I want to know at which pressure the lattice parameter a of Sr2TaSnO6 (P4/mmm) comes to 4.098 Å, within 0.005 Å. To find out, I run PET-OMat-S calculations in UPET 0.3.1. The settings at which I am able to carry out runs are 0, 2.5, 5 and 10 GPa.

I begin at 0 GPa, which gives 4.125 Å.

My result is too high at this point. Since pressure usually shortens the lattice parameters, the next setting should be 2.5 GPa. It gives 4.098 Å.

This is within the tolerance, so the search ends here.